The aim is to find the biaxial strain in the (111) plane at which the Fermi velocity of CdTe (rock salt) reaches 5.895 ×10⁵ m/s, to within 0.008 ×10⁵ m/s. This is answered with PBEsol calculations in GPAW. The set of permitted settings is limited to -1.5, -0.75, 0, +0.75 and +1.5 %, and any run must use one of these.

Run one is made at +0.75 % and gives 5.941 ×10⁵ m/s.

Too high so far. A second run, needed to establish the direction, is made at +1.5 % and returns 5.891 ×10⁵ m/s.

This falls within tolerance, so the search is complete after two runs.